The aim is to find the pressure at which VB2 (P6/mmm) attains a longitudinal speed of sound of 11.66 km/s (tolerance 0.03 km/s). Calculations with PBEsol in VASP are used to answer this. The runs were restricted to 0, 5, 10 and 15 GPa, and no other settings can be evaluated.

At 10 GPa, the initial calculation yields 11.46 km/s. Since the value is too low and the direction is not yet known, 0 GPa is tried next. The result is 11.06 km/s.

From the last two runs, a linear estimate puts the target at approximately 15.0 GPa. The nearest setting that can be used is 15 GPa, which gives 11.64 km/s. The value is sufficiently close to the target of 11.66 km/s, and the search is complete after three runs.